**Which biaxial strain in the (0001) plane gives In5Sb2As2P (R3m) the wanted strain normal to the plane**

For In5Sb2As2P (R3m), the biaxial strain in the (0001) plane is varied until the strain normal to the plane reaches 1.8 %, within 0.2 %. Each value comes from PET-OMat-S in UPET 0.3.1. The calculations can be run at -3, -1.5, +1.5 and +3 % and at no other settings.

The search begins at +1.5 %, with a result of -0.9 %. So far the result is too low. It is known that a crystal that is stretched in a plane usually gets thinner across it, so -3 % is the next setting to try. It gives 1.9 %. With this result inside the tolerance, the search is complete.